At which biaxial strain in the (001) plane does the minimum direct gap of GaAs (zinc blende) reach 1.31 eV, within 0.04 eV? We answer this with mBJ calculations in VASP. Before these calculations, all structures were relaxed with a different method, PBEsol. The available runs cover 0, +1.5, +3 and +4.5 % and no other settings.

Starting from 0 %, the calculation returns 1.55 eV. Run one was made at the edge of the available settings. Its value was too high, which leaves settings on one side only. Setting +1.5 % comes next and gives 1.31 eV. That meets the target of 1.31 eV within the tolerance. The search ends after two runs.